Sought: the biaxial strain in its plane at which TaS2 (single layer) has a film height of 3.110 Å, within 0.004 Å. Calculations with PBE in Quantum ESPRESSO. The available settings are limited to -2, -1, 0, +1 and +2 %.

At 0 % the value is 3.127 Å. Too high, direction unknown from one run. Second run at +2 % gives 3.087 Å.

A straight line through the last two results points to about +0.9 %. The nearest setting, +1 %, gives 3.107 Å. The search is complete after three runs, as this result lies within tolerance.